Question: which biaxial strain in the (001) plane gives TiAl8Co4NiPt2 (Imm2) a density of 7.62 g/cm³, within 0.02 g/cm³? It is answered by runs with PET-MAD-S 1.6 in UPET 0.3.1. Only the following settings are available: 0, +1, +2 and +3 %.

Starting at 0 %, the result is 7.65 g/cm³. The value so far is too high. Since stretching a crystal usually lowers its density, the next setting is +1 %, which gives 7.56 g/cm³. Conclusion: no setting meets the target. 0 % and +1 % are neighbours, and the target of 7.62 g/cm³ falls between their results without either coming within the tolerance. Closest is 0 % at 7.65 g/cm³, and linear interpolation puts the target near +0.3 %.